A screen of crystals that contain selenium for a target maximum zone-centre phonon frequency without LO shift

The question here is which of 13 crystals that contain selenium has a maximum zone-centre phonon frequency without LO shift of 146 cm⁻¹ to within 10 cm⁻¹. We calculate the maximum zone-centre phonon frequency without LO shift candidate by candidate with PET-OMAD-S, using UPET 0.3.1.

For reference, the table below lists the mean nearest-neighbour distance of each candidate, taken from earlier calculations.

| candidate | structure | mean nearest-neighbour distance (Å) |
|---|---|---|
| PdSeS | Pca2_1 | 2.27 |
| MgGeSe3 | R-3 | 2.56 |
| NaSeCN | R3m | 1.69 |
| Cd5Te4Se | I4/mmm | 2.90 |
| SiSe2 | I-42d | 2.29 |
| Ge6Te3SeS2 | Pmmm | 2.82 |
| LiZn2InSe4 | I-42m | 2.47 |
| Cd3SeS2 | P3m1 | 2.54 |
| Cd3HgTeSe3 | P3m1 | 2.66 |
| RhSe2 | Pa-3 | 2.48 |
| Al4Te2SeS | Cm | 2.58 |
| Cd3Te2Se | I4/mmm | 2.86 |
| V2Se5 | I4/mmm | 2.30 |

For crystals that contain selenium, earlier results indicate that the maximum zone-centre phonon frequency without LO shift is mostly lower where the mean nearest-neighbour distance is larger. We rely on this when choosing candidates. First in line is Ge6Te3SeS2. Its maximum zone-centre phonon frequency without LO shift is 197 cm⁻¹. To bring the result down, we pick a crystal with a larger mean nearest-neighbour distance, namely Cd3Te2Se (2.86 Å), and obtain 139 cm⁻¹. The result falls within the tolerance, so this is the crystal the search was after.